This section determines the pressure at which GeO2 (rutile) has a density of 6.446 g/cm³, within 0.010 g/cm³, using PBEsol in VASP 6.6.1. Only the following settings are available for the runs: 0, 4, 8 and 12 GPa.

The search begins at 0 GPa, which gives 6.144 g/cm³. Because pressure raises the density, a value that is too low calls for a move toward 8 GPa. The run there gives 6.348 g/cm³. According to a straight line through the last two runs, about 11.8 GPa should meet the target. The run at 12 GPa, the closest setting, gives 6.440 g/cm³. This lies within the tolerance, and the search ends here.